We wish to determine the strain along [0001] under uniaxial stress for which AuPt (WC type) has a transverse strain of -0.15 %, allowing a tolerance of 0.03 %. Each trial is a calculation with MS2, carried out in VASP. Runs may be carried out at -1, -0.5, +0.5 and +1 %, and at no other settings.

The calculation at -0.5 %, our starting point, gives 0.15 %. As the value found so far is too high and a crystal that is stretched in one direction usually shrinks across it, the search continues with +1 %. The result at this setting is -0.28 %.

Drawing a straight line through the two most recent points, we expect the target at roughly +0.55 %. The closest setting we can use is +0.5 %. It gives -0.14 %. The result therefore meets the target within the tolerance. In total, three runs were needed.